The question is at which biaxial strain in the (0001) plane the minimum direct gap of BN (P-6m2) comes to 4.293 eV, within 0.020 eV. The runs use rev-vdW-DF2 in VASP 6.6.1. Only the settings -3, -1.5, 0, +1.5 and +3 % can be computed.

At 0 %, the first run gives 4.409 eV. The result lies above the target. A second run at -3 % is needed to find the direction. It gives 4.654 eV.

A linear estimate from the last two runs gives about +1.4 %. The run is made at +1.5 %, the nearest setting. Result: 4.287 eV. The result is close enough to the target. No further run is needed.